Screening crystals that contain cadmium by effective electron mass

Among 11 crystals that contain cadmium, one with an effective electron mass of 0.87 mₑ is sought, within 0.01 mₑ. The effective electron mass comes from WC runs in GPAW, one candidate after the other.

Each candidate's band gap is already known from earlier calculations, as listed below.

```
candidate   structure  band gap (eV)
BeCd2HgTe4       Pmm2           0.61
BeCd2HgS4        Pmm2           0.88
CdS          wurtzite           1.06
MgCd2Te3         P3m1           1.04
Zn3CdSe2S2       P3m1           0.70
CdZnS2         P6_3mc           1.25
Rb2CdHgF6       Fm-3m           1.65
Al2CdS4        spinel           2.50
CdCl2          rutile           2.46
MgCd2S3          P3m1           1.47
Be3CdSe3S         R3m           2.53
```

Earlier results for crystals that contain cadmium show that those with a larger band gap mostly have a larger effective electron mass. This guides the choice of candidate.

The first candidate is BeCd2HgS4, with an effective electron mass of 0.14 mₑ. Since the value is too low, Al2CdS4 is tried next for its larger band gap of 2.50 eV. It gives 0.34 mₑ. Below the target. Be3CdSe3S has a larger band gap, 2.53 eV, and gives 0.87 mₑ. A match. Search finished after three runs.